The aim is to find the pressure at which K2TaCl6 (Fm-3m) has a volume per atom of 23.778 Å³, to within 0.100 Å³. The runs use PBEsol in Quantum ESPRESSO 7.5. Only the settings 0, 0.5, 1 and 2 GPa are available, so the search is limited to these values.

Run one is at 1 GPa. It gives 24.668 Å³. Because pressure lowers the volume per atom and the current value is too high, the next setting to try is 2 GPa. This yields 23.755 Å³. That is within the tolerance, and the search ends after two runs. Interpolation between the runs puts the exact value of 23.778 Å³ at roughly 1.975 GPa.